**Search over strain along [001] under uniaxial stress for a target mean nearest-neighbour distance of HfAl3 (I4/mmm)**

The target was a mean nearest-neighbour distance of 2.7953 Å, within 0.0010 Å, for HfAl3 (I4/mmm), to be reached by choosing the strain along [001] under uniaxial stress. The calculations were done with PBEsol in VASP. Runs were possible only at -2, -1, 0, +1 and +2 %.

The search began at 0 %, which gave 2.8059 Å.

The value exceeded the target, and one run alone gave no direction. A run at +2 % followed and gave 2.7957 Å. Since this lay within the tolerance, the search was complete.